At which strain along [11-20] under uniaxial stress does the transverse strain of Si5Ge (P3m1) reach 0.63 %, within 0.06 %? This section answers the question with Tersoff calculations in LAMMPS. Keep in mind that the settings are fixed in advance. Only -2.4, -1.2, +1.2 and +2.4 % can be used.

The search begins with a run at +2.4 %, which gives -0.57 %. To correct a value that is too low, we use the fact that a crystal that is stretched in one direction usually shrinks across it. This leads to +1.2 %, and the run gives -0.29 %. Following a straight line through the last two points, the target should lie near -2.7 %. So the next run is at -2.4 %, the closest setting, and gives 0.63 %. Since this is close enough to 0.63 %, the search is complete.